At which biaxial strain in the (001) plane does the band gap of CdCuAgSiTe4 (I-4) equal 1.07 eV, within 0.01 eV? HSEsol calculations in VASP are used to answer this. The calculations used crystal structures relaxed with HSE06. Runs are available at -0.8, 0, +0.8 and +1.6 % and at no intermediate or further settings.

At -0.8 %, the first calculation gives 1.10 eV. The first run used a setting at one end of the available range, and the result was too high. Only settings on one side are therefore left, and +0.8 % was run next. It gave 1.03 eV.

The straight line through the two most recent results crosses the target at about -0.11 %. At 0 %, the nearest setting available, the result is 1.07 eV. Since this is close enough to 1.07 eV, the search is complete.